## Search over the pressure for a target density of Cu (diamond)

The aim of this part was to find the pressure at which the density of Cu (diamond) reached 6.15 g/cm³, within 0.04 g/cm³. To answer this, calculations were run with PBEsol in the unnamed code. For this question, the available settings were -2, -1, 0, 0.3, 0.7, 1.5, 3, 5, 7.5 and 10 GPa, and each run used one of these values.

The search began at 0 GPa, with a result of 5.90 g/cm³. At this point the value was too low. From physics, pressure raises the density. Following this, 0.7 GPa was run next and gave 5.96 g/cm³. From a straight line through the two most recent runs, the target lay at about 2.92 GPa. The next run was made at 3 GPa, the nearest available setting, and gave 6.14 g/cm³. This met the target of 6.15 g/cm³ within the tolerance, so the search was complete.